We now ask at which strain along [100] under uniaxial stress the mean nearest-neighbour distance of Ge4SnTe5 (Cm) reaches 2.8612 Å, to within 0.0004 Å, and we answer this with calculations using PBEsol in VASP. In answering this, we are restricted to the settings at which a run can be made, namely -2, -1, 0, +1 and +2 %.

Starting at 0 %, we obtain 2.8602 Å. We are below the target and need a second point to see which way to go. At +1 % the calculation gives 2.8521 Å. Having gone the wrong way with the last step, we now run at -1 %, on the other side, and obtain 2.8612 Å. The result therefore lies close enough to the target of 2.8612 Å, and we stop after three runs.

The following table brings together the runs from the preceding discussion, arranged in the order in which they were done.

\begin{tabular}{lr}
\hline
strain (\%) & mean nearest-neighbour distance (Å) \\
\hline
0 & 2.8602 \\
1 & 2.8521 \\
-1 & 2.8612 \\
\hline
\end{tabular}